Calculations with r2SCAN+rVV10 in VASP 6.6.1 determine the number of layers at which the mean nearest-neighbour distance of Sn2SeS (Pmc2_1) comes to 2.6600 Å, within 0.0010 Å. Settings other than 1, 2, 3 and 4 layers are not available.

The first run, at 2 layers, gives 2.6490 Å. The result falls short of the target, and one run cannot show the way, so a run at 1 layer follows. It yields 2.6311 Å. Since the last step led away from the target, the search turns to 4 layers, giving 2.6606 Å. The result is within the tolerance, so the search stops here, after three runs.